The task is to find, among 12 crystals of four elements, one whose exciton binding energy equals 1.01 eV to within 0.03 eV. Candidates are calculated one after another with G0W0+BSE, using VASP. Relaxation of the crystal structures preceded these calculations and was carried out with HSE06.

For each candidate, the refractive index at 589 nm with excitons is already known from previous calculations:

| candidate | refractive index at 589 nm, with excitons |
|---|---|
| Li8SiSnO8 (Amm2) | 1.70 |
| Ba2TiSnO6 (Fm-3m) | 2.29 |
| Ba2ScTaO6 (Fm-3m) | 2.26 |
| BaZrAl2O6 (R32) | 2.12 |
| Ca2Ti2SO5 (Fmm2) | 2.11 |
| Sc3Ga3WO12 (R3) | 2.25 |
| Zr2SiGeO8 (I-4m2) | 1.98 |
| Sc3Al3WO12 (R3) | 2.16 |
| NaLi3C2O6 (P-3m1) | 1.57 |
| Ba2ZrSnO6 (Fm-3m) | 2.03 |
| Zr2TiSiO8 (Cmm2) | 2.18 |
| Ba2HfTiO6 (P4mm) | 2.21 |

Previous results for crystals of four elements reveal that the refractive index at 589 nm with excitons and the exciton binding energy tend to move in opposite directions, those with a higher refractive index at 589 nm with excitons mostly having a smaller exciton binding energy. This helps to narrow the search.

1. The search starts with Ba2ZrSnO6, which gives 0.68 eV.
2. The last result lies below the target, which points to a crystal with a lower refractive index at 589 nm with excitons. Zr2SiGeO8, at 1.98, produces 0.99 eV.

This crystal is therefore the one sought, and the search ends here.